Among 8 crystals of space group R-3m that contain silver, one with a density of states near the Fermi level of 0.850 states/eV per atom to within 0.010 states/eV per atom is sought. Candidates are calculated one after another, using r2SCAN in GPAW. Before these calculations, all structures were relaxed with PBEsol. For each candidate, the mean atomic mass is known in advance. The values are as follows.

```
candidate   mean atomic mass (u)
InAgSe2                    95.16
Ag2SeS                     81.69
Ca4Li2CdAg                 49.31
InAg                      111.34
Ag2TeSe                   105.58
AgAu                      152.42
Ag2PSe                     81.42
AgSbTe2                   121.21
```

Earlier results for crystals of space group R-3m that contain silver show that those with a higher mean atomic mass mostly have a lower density of states near the Fermi level. This guides the choice of candidates.

The search begins with AgAu, which gives 0.255 states/eV per atom.

This is below the target, so a crystal with a lower mean atomic mass is taken next: Ag2PSe, with a mean atomic mass of 81.42 u. It gives 0.465 states/eV per atom.

With the value too low, the next choice is Ca4Li2CdAg, whose mean atomic mass of 49.31 u is lower. The calculation gives 0.855 states/eV per atom.

This lies within the tolerance, which identifies this crystal as the one sought.